This entry searches 10 crystals that contain antimony for one with a shear modulus of 30 GPa, within 1 GPa. Candidates are calculated one by one with PET-MAD-S 1.6 in UPET 0.3.1. From earlier calculations, the candidates have the following values of volume per atom.

| candidate | structure | volume per atom (Å³) |
|---|---|---|
| Al2CdSnSb4 | Cm | 32.00 |
| AlGa3Bi2SbP | Cm | 27.96 |
| Al4Sb2AsP | P3m1 | 25.48 |
| Ga5SbAs3P | Cm | 23.38 |
| GaIn3Sb3As | Pmm2 | 31.70 |
| GaIn3Sb2As2 | Fmm2 | 30.02 |
| InAlSb2 | P-4m2 | 32.13 |
| Be2SiSnSb3As | P1 | 24.71 |
| Ga2In3SbAsP3 | Pm | 25.71 |
| GaIn2Sb2P | Cm | 29.52 |

For crystals that contain antimony, earlier results indicate that the shear modulus is mostly lower where the volume per atom is larger. The search uses this to decide which candidate to try.

The search starts with GaIn3Sb2As2. The result is 25 GPa.

That is too low. So the next candidate has a smaller volume per atom: AlGa3Bi2SbP, with 27.96 Å³. It gives 30 GPa.

This crystal meets the target. Done.